### Tuning the lattice parameter a of CuPt3 (Pmmm) by pressure

At which pressure does the lattice parameter a of CuPt3 (Pmmm) come to 2.7145 Å, to within 0.0010 Å? Calculations with MEAM in LAMMPS 22 Jul 2025 are used to find out. Permitted settings for the runs: 0, 2.5, 5, 7.5 and 10 GPa.

The first run, at 0 GPa, gives 2.7329 Å.

The current result is too high. Since pressure usually shortens the lattice parameters, the next run uses 5 GPa, on the side this indicates. It gives 2.7202 Å.

A linear estimate from the last two points puts the target near 7.2 GPa. The run at 7.5 GPa, the closest available setting, gives 2.7144 Å.

The result is within the tolerance, so no further runs are needed. Total: three runs.